Finding the biaxial strain in the (001) plane that gives ZrRu (CsCl type) a chosen strain normal to the plane

Here we search for one setting. What biaxial strain in the (001) plane brings the strain normal to the plane of ZrRu (CsCl type) to -1.92 %? We accept any result within 0.20 %. The runs use the unnamed code with PBEsol. We can only run the calculation at a fixed set of settings. These are -3, -1.5, +1.5 and +3 %.

First try: -1.5 %. This gives 1.21 %.

So far the value is too high. Since a crystal that is stretched in a plane usually gets thinner across it, the search moves to +1.5 %. That run gives -1.06 %.

Draw a straight line through the last two runs. It reaches the target at about +2.6 %. The nearest available setting is +3 %. It gives -1.92 %.

The result lies within the tolerance. The search is over after three runs.

For reference, the next table repeats each run from the text above, in the sequence in which the runs were carried out.

| strain (%) | normal strain (%) |
|---|---|
| -1.5 | 1.21 |
| 1.5 | -1.06 |
| 3 | -1.92 |